Effective hole mass of CaS (rock salt) as a function of share of S replaced by Te

Which share of S replaced by Te gives CaS (rock salt) an effective hole mass of 0.41 mₑ, within 0.02 mₑ? This is found by calculation, with PBEsol in VASP 6.6.1. The available settings are 0, 25, 50, 75 and 100 %, and no others.

At 100 %, the first calculation gives 0.30 mₑ. 75 % comes next and gives 0.32 mₑ. The opening run, made at the end of the range, came out too low, which left only one direction to search. Right direction, too short a step. At 50 %, further on, the value is 0.33 mₑ.

Still short of the target, so the search continues in the same direction to 0 %, giving 0.47 mₑ. Drawing a straight line through the last two results puts the target near 21 %. At 25 %, the nearest available, the value is 0.38 mₑ. No setting meets the tolerance. The target of 0.41 mₑ lies between the results for 0 % and 25 %, which are neighbouring settings, but neither is close enough. The nearer is 25 %, at 0.38 mₑ. A straight line between the two results reaches 0.41 mₑ at about 17 %.